# Searching arsenic-doped crystals for a chosen substitution energy

The target is a substitution energy of 0.878 eV, with a tolerance of 0.050 eV. There are 8 arsenic-doped crystals to choose from. We calculate them one at a time, with PBEsol in VASP.

The next table shows one known value per candidate. It is the change in volume per atom, taken from earlier calculations.

```
candidate  crystal structure                                                                 defect  change in volume (%)
SiC                      R3m                                             As-doped, cell of 40 atoms                 3.698
AlGa3P4                P-4m2                                             As-doped, cell of 32 atoms                 0.764
SiGe3                   P3m1                                             As-doped, cell of 32 atoms                 0.769
GaP                     R-3m  As-doped, +0.75% biaxial strain in the (0001) plane, cell of 28 atoms                 0.387
Ta6GeSn                 Pm-3                                             As-doped, cell of 32 atoms                -0.132
Si4Ge5Sn                Imm2                                             As-doped, cell of 30 atoms                 0.116
HgS                   P6_3mc  As-doped, +0.75% biaxial strain in the (0001) plane, cell of 32 atoms                 0.606
NbCoSb          half-Heusler                                             As-doped, cell of 24 atoms                -1.373
```

Earlier work on arsenic-doped crystals gives us a hint. If the change in volume per atom is larger, the substitution energy is mostly higher as well. We follow this hint when choosing.

The first candidate is As-doped Ta6GeSn. Its substitution energy comes out as -0.083 eV.

The target is higher than this. We move to a crystal with a larger change in volume per atom. That is As-doped SiGe3, at 0.769 %. The result is 0.305 eV.

This falls short of the target. Next we look for a larger change in volume per atom. We take As-doped SiC, whose change in volume per atom is 3.698 %. It yields 3.861 eV.

This search ends without finding the wanted crystal. The results so far narrow the change in volume per atom down to a range. The search rule narrows it in the same way. That range runs from 0.769 % to 3.698 %. No untried candidate has a change in volume per atom inside it. The closest we came was As-doped SiGe3, at 0.305 eV.